## Searching among crystals that contain zirconium for a given maximum zone-centre phonon frequency without LO shift

The goal is a crystal with a maximum zone-centre phonon frequency without LO shift of 509.03 cm⁻¹, within 30.00 cm⁻¹, from among 13 crystals that contain zirconium. Each candidate is computed separately using AM05 in SIESTA 5.4.2. Known values of mean atomic mass for the candidates are listed below.

```
candidate                  mean atomic mass (u)
MgZr2As3Cl (P4/mmm)                       66.71
ZrTiH2 (Pmmm)                             35.28
SrZrAg2Sn2 (R3m)                         105.33
BaZrO3 (cubic perovskite)                 55.31
KCaZrBiO6 (F-43m)                         47.54
Zr2BC (R-3m)                              51.32
ZrTiPb2O6 (P4/mmm)                        64.95
KCaZrNbO6 (F-43m)                         35.93
Zr3Ag (Cu3Au type)                        95.39
Zr2TiNbN4 (Pmmm)                          47.41
ZrSiS (P4/nmm)                            50.46
ZrHfTiSiS8 (I-4)                          50.18
ZrGeO4 (Cmmm)                             37.98
```

In earlier results for crystals that contain zirconium, the mean atomic mass and the maximum zone-centre phonon frequency without LO shift mostly move in opposite directions: a higher mean atomic mass comes with a lower maximum zone-centre phonon frequency without LO shift. The search uses this.

For the first candidate, ZrTiH2, the calculated maximum zone-centre phonon frequency without LO shift is 1399.01 cm⁻¹. Since the value is too high, the search moves to a higher mean atomic mass. Zr3Ag, with 95.39 u, gives 201.20 cm⁻¹. The value lies below the target. Next comes MgZr2As3Cl, which has a lower mean atomic mass, namely 66.71 u, and gives 270.24 cm⁻¹. This is too low, so a crystal with a lower mean atomic mass is next: Zr2BC, with 51.32 u. It gives 613.47 cm⁻¹. The last two results, taken on a straight line, point to a mean atomic mass near 56.00 u. The next candidate is therefore BaZrO3, at 55.31 u, which gives 502.57 cm⁻¹. This crystal fulfils the condition. The search ends after five runs.